The aim was a uniaxial stress of 0.631 GPa for CdSn3Pb2Te6 (P4/mmm), within 0.100 GPa, by adjusting the strain along [110] under uniaxial stress. All runs were PBEsol calculations in GPAW. The set-up only allows runs at -1, -0.5, +0.5 and +1 %, so I can't check any intermediate values.

I started at -1 %, which gave -1.221 GPa. Because more stretching needs more tensile stress, a value that is too low tells you which side of the range to search. I therefore went to -0.5 % and got -0.562 GPa. Drawing a straight line through the last two results gives about +0.41 % for the target. The closest setting I could use was +0.5 %, and there the result was 0.592 GPa. That falls within the tolerance, so no further runs were needed.